# A search for a given defect formation energy among gallium vacancies in crystals that contain selenium

In this exercise, the defect formation energy of 13 gallium vacancies in crystals that contain selenium is calculated one at a time with PET-OMat-S+D3(BJ) in UPET 0.3.1 until one comes within 0.060 eV of 3.208 eV.

Earlier calculations give the maximum shift of a host atom of each candidate, listed in the table below.

| candidate | crystal structure | defect | max. shift of a host atom (Å) |
|---|---|---|---|
| Ga2SeS | P3m1 | Ga vacancy (site 8 of 8), cell of 47 atoms | 1.20 |
| Ga8Te3Se3S2 | P3m1 | Ga vacancy (site 2 of 8), cell of 47 atoms | 0.96 |
| GaIn3Te2Se2 | P3m1 | Ga vacancy, cell of 31 atoms | 1.06 |
| Ga4Se3S | R3m | Ga vacancy (site 3 of 4), cell of 31 atoms | 1.20 |
| GaInSeS | P3m1 | Ga vacancy (next to 1 Ga and 3 S), cell of 31 atoms | 0.67 |
| GaInSe2 | R3m | Ga vacancy, cell of 27 atoms | 1.23 |
| Ga2In2TeSe3 | P3m1 | Ga vacancy (site 2 of 2), −3% biaxial strain in the (0001) plane, cell of 31 atoms | 1.24 |
| GaSe | P6_3mc | Ga vacancy (site 3 of 4), cell of 47 atoms | 1.23 |
| Ga8Se7S | P1 | Ga vacancy (site 1 of 8), cell of 31 atoms | 1.34 |
| GaIn3Se4 | P3m1 | Ga vacancy (site 2 of 2), cell of 47 atoms | 1.23 |
| GaInAg2Se4 | I-4 | Ga vacancy, cell of 31 atoms | 0.41 |
| Ga3InSe4 | P3m1 | Ga vacancy (site 1 of 3), −1% biaxial strain in the (0001) plane, cell of 31 atoms | 0.87 |
| Ga4SeS3 | P3m1 | Ga vacancy (site 3 of 4), cell of 31 atoms | 0.63 |

The choice is guided by earlier results for gallium vacancies in crystals that contain selenium, where a lower defect formation energy is mostly found together with a larger maximum shift of a host atom. The search begins with the Ga vacancy in Ga8Se7S, whose defect formation energy is 2.153 eV. Too low. A smaller maximum shift of a host atom is needed, so the Ga vacancy in GaInSeS (0.67 Å) is next, giving 2.760 eV. Since the result is too low, we pick a crystal with a smaller maximum shift of a host atom, namely the Ga vacancy in GaInAg2Se4 (0.41 Å), and get 3.203 eV. That is within the tolerance, so this crystal is the answer, found after three runs.